# Search among crystals of space group F-43m that contain nickel for a specified density of states near the Fermi level

Which of 9 crystals of space group F-43m that contain nickel has a density of states near the Fermi level of 0.795 states/eV per atom, within 0.010 states/eV per atom, was determined by calculating the density of states near the Fermi level of the candidates one by one with r2SCAN in VASP 6.6.1. Values of the volume per atom are available from earlier calculations for all candidates and are collected in the following table.

```
candidate  volume per atom (Å³)
TiAlNi4                  11.943
NiAg2Sn                  16.545
NiCu2Sn                  13.478
Li2InNi                  14.578
InNiAgAu                 16.394
Ni2AuSn                  14.810
InNiCuAg                 14.958
InNi2Au                  14.708
MnNiRhSi                 12.439
```

Earlier results for crystals of space group F-43m that contain nickel show that those with a larger volume per atom mostly have a lower density of states near the Fermi level. This trend was used to guide the choice of candidates.

For Ni2AuSn, the first candidate, the density of states near the Fermi level was calculated as 0.584 states/eV per atom. The value being below the target, the next candidate was MnNiRhSi, which has a smaller volume per atom (12.439 Å³). It gave 0.695 states/eV per atom. A crystal with a smaller volume per atom was required, since the result was too low. For TiAlNi4, with 11.943 Å³, the calculation yielded 0.793 states/eV per atom. With this value, the crystal sought was found, and no further candidates were examined.